A crystal with an electron affinity of 1.718 eV (tolerance 0.100 eV) is sought among 13 films that contain sulfur. Each candidate is calculated in turn, using rSCAN in VASP. Prior to these calculations, all structures had been relaxed with PBEsol.

The band gap of each candidate, taken from earlier calculations, is listed below.

\begin{tabular}{lrrr}
\hline
candidate & crystal structure & film & band gap (eV) \\
\hline
Na2SO4(010) & Fddd & 12.2 Å & 5.125 \\
Ge5Te3S2(010) & Cm & 8.0 Å & 0.880 \\
CdHgTeS(11-20) & – & 8 Å, Te at the surface & 1.750 \\
TlBiS2(11-20) & R-3m & 4.1 Å & 2.151 \\
AgBi2S3Br(010) & P2\_1/m & 10.0 Å & 1.353 \\
In2S3(0001) & R-3c & 5.9 Å & 1.825 \\
CdHgS2(11-20) & – & 8 Å, S at the surface & 1.706 \\
KHS(110) & Pmc2\_1 & 4.1 Å & 3.513 \\
ZnHgSeS(11-20) & P3m1 & 6.1 Å & 1.873 \\
Mg4TeS3(11-20) & P3m1 & 4.2 Å & 3.047 \\
CsLuS2(11-20) & P6\_3/mmc & 9.9 Å & 2.521 \\
ZnCd2Hg2S5(100) & Imm2 & 4.1 Å & 1.947 \\
Si2SO3(0001) & – & 7 Å, S at the surface & 3.365 \\
\hline
\end{tabular}

In earlier results for films that contain sulfur, the electron affinity is mostly smaller where the band gap is larger. This was taken as a guide for the search among films that contain sulfur.

The first candidate is Ge5Te3S2(010). Its electron affinity comes out as 4.079 eV. Above target, hence a candidate with a larger band gap: Si2SO3(0001) (band gap 3.365 eV) gives 4.147 eV. Contrary to expectation, Si2SO3(0001) lies further from the target. So the band gap alone does not decide the outcome, and the search goes on. Since the result is too high, Na2SO4(010) follows, its band gap being larger at 5.125 eV. It gives 1.710 eV. This result meets the target of 1.718 eV, so the crystal sought has been found, after three runs.